To find a crystal among 15 crystals that contain manganese whose mean nearest-neighbour distance equals 2.649 Å within 0.030 Å, we calculated the mean nearest-neighbour distance candidate by candidate using PBEsol in VASP 6.6.1.

Each candidate's mean atomic mass was known beforehand and is given in the table below.

| candidate | structure | mean atomic mass (u) |
|---|---|---|
| Mn3WSb4 | P2/m | 104 |
| MnCoSiGe | P2_1 | 54 |
| Mn2FeO3 | P-3m1 | 36 |
| MnFeNiO4 | Imma | 33 |
| MnCrGa | I4mm | 59 |
| MnCo3Ni3Pt | P-4m2 | 75 |
| BaHfMnWO6 | F-43m | 65 |
| Mn2Au3Rh3 | P-4m2 | 126 |
| Mn4Hg2SeS5 | P3m1 | 72 |
| VMnPbAs | P3m1 | 97 |
| MnFeCoPt | Pmmm | 91 |
| Sr3Mn2O7 | I4/mmm | 40 |
| Mn3Fe13 | P4/mmm | 56 |
| MnCoOsSi | F-43m | 83 |
| MnGa2SnO6 | P-6m2 | 41 |

Earlier results for crystals that contain manganese show that those with a higher mean atomic mass mostly also have a larger mean nearest-neighbour distance, and this trend guided the choice among the candidates.

1. The search started with MnCoOsSi, whose mean nearest-neighbour distance comes out as 2.493 Å.
2. As the value lies below the target, the search continued with VMnPbAs, which has a higher mean atomic mass of 97 u and gives 2.523 Å.
3. This is below the target, so we turned to a crystal with a higher mean atomic mass, namely Mn3WSb4 (104 u), which gives 2.666 Å.

The crystal thus meets the target of 2.649 Å within the tolerance and is the one the search was aimed at.